Determination of the biaxial strain in the (100) plane that sets the density of ZnAlInTe2S2 (C2)

Target: a density of 4.42 g/cm³ for ZnAlInTe2S2 (C2), within 0.01 g/cm³. Variable: biaxial strain in the (100) plane. Method: PET-OMat-S in UPET 0.3.1. The settings at which a run can be performed are -1.6, -0.8, 0, +0.8 and +1.6 %, and no intermediate values are available.

The first run, at 0 %, gives 4.39 g/cm³. With the result too low, the search turns to the side indicated by physics: stretching a crystal usually lowers its density. Accordingly, -0.8 % is run next and returns 4.43 g/cm³. The value is within the tolerance. The search ends.